Searching crystals of space group P6_3/mmc for a chosen maximum zone-centre phonon frequency without LO shift

To find a crystal with a maximum zone-centre phonon frequency without LO shift of 874.49 cm⁻¹, within 30.00 cm⁻¹, among 9 crystals of space group P6_3/mmc, we calculate the maximum zone-centre phonon frequency without LO shift of the candidates one by one, with MACE-MPA-0 in MACE 0.3.16. We already know the mean atomic mass of all candidates, as follows.

```json
[
  {"candidate": "TiGe", "mean atomic mass (u)": 60},
  {"candidate": "ZrMoN2", "mean atomic mass (u)": 54},
  {"candidate": "LiScO2", "mean atomic mass (u)": 21},
  {"candidate": "Nb2PC", "mean atomic mass (u)": 57},
  {"candidate": "Rb3As", "mean atomic mass (u)": 83},
  {"candidate": "PdIrGe", "mean atomic mass (u)": 124},
  {"candidate": "Sr3BAsO3", "mean atomic mass (u)": 50},
  {"candidate": "ScZnTl", "mean atomic mass (u)": 105},
  {"candidate": "ZnMoN2", "mean atomic mass (u)": 47}
]
```

For crystals of space group P6_3/mmc, earlier results suggest that where the mean atomic mass is higher, the maximum zone-centre phonon frequency without LO shift is mostly lower. That points us toward the next candidate.

The search begins with ScZnTl, whose maximum zone-centre phonon frequency without LO shift turns out to be 204.87 cm⁻¹. Too low. The next candidate, ZnMoN2, has a lower mean atomic mass of 47 u and gives 582.62 cm⁻¹. We are below the target, so we move to a lower mean atomic mass and take LiScO2 (21 u). The result is 893.26 cm⁻¹. That matches the target of 874.49 cm⁻¹, so this crystal is the one sought.